The question addressed was at what biaxial strain in the (0001) plane the volume per atom of Ti3CN2 (P-3m1) would be 9.574 Å³, with a tolerance of 0.008 Å³. It was answered by a series of GFN1-xTB calculations in tblite 0.8.0. No settings other than 0, +0.5, +1 and +1.5 % could be used for the runs.

The initial setting was 0 %, for which 9.413 Å³ was obtained.

The current value was too low, and because stretching a crystal usually gives it more volume, the search turned to the side this implied. At +1 % the result was 9.524 Å³.

A linear estimate put the target at approximately +1.45 %. The closest setting that could be used was +1.5 %, where the result was 9.579 Å³.

The value was within the tolerance, so the search concluded after three runs.